The question addressed here is which of 11 crystals that contain aluminium has a minimum direct gap of 2.317 eV, within 0.200 eV. The minimum direct gap is calculated with GLLB-SC in GPAW 26.7.0 for one candidate at a time. Structural relaxation had been performed earlier with PBEsol, and the resulting crystal structures were used as they were.

Already known for each candidate is the mean atomic mass, which the following table lists.

```
candidate             mean atomic mass (u)
Al4SbAs2P (I-4)                       51.3
AlGaO3 (R-3)                          28.9
GaAlP2 (Cm)                           39.7
HfAl2PbO6 (I-42m)                     53.6
Al2Ga4SbAs4P (C2)                     65.4
Al3Tl3SbAs2P3 (P31m)                  88.2
SrZrAl2O6 (P4/mmm)                    32.9
AlIn2P3 (P3m1)                        58.3
AlGa2N3 (P3m1)                        34.7
CaLiAlF6 (P-31c)                      20.9
AlAgO2 (P6_3/mmc)                     41.7
```

The choice of candidates is guided by earlier results for crystals that contain aluminium, in which the minimum direct gap is mostly smaller where the mean atomic mass is higher.

The first crystal calculated is CaLiAlF6, which gives 13.833 eV. Because the value exceeds the target, Al2Ga4SbAs4P is tried next, since its mean atomic mass of 65.4 u is higher. It returns 1.220 eV. From a straight line through the last two results, the target should correspond to a mean atomic mass of roughly 61.5 u, and the nearest remaining candidate, AlIn2P3 with 58.3 u, gives 2.332 eV. The search therefore ends with this crystal, which matches the target of 2.317 eV after three runs.